# Search over biaxial strain in the (001) plane for a wanted volume per atom in GaIn6As2P5 (I4mm)

Runs with PBEsol in VASP are to find the biaxial strain in the (001) plane at which the volume per atom of GaIn6As2P5 (I4mm) is 20.737 Å³, within 0.030 Å³. Choice of setting is restricted to 0, +0.8, +1.6 and +2.4 %.

The first setting, 0 %, gives 20.619 Å³. The value is too low. Since stretching a crystal usually gives it more volume, the next setting is +1.6 %, which gives 20.927 Å³. By a linear estimate the target lies at about +0.61 %. Next run at +0.8 %, the nearest setting: 20.718 Å³. This lies within tolerance. No further runs are needed.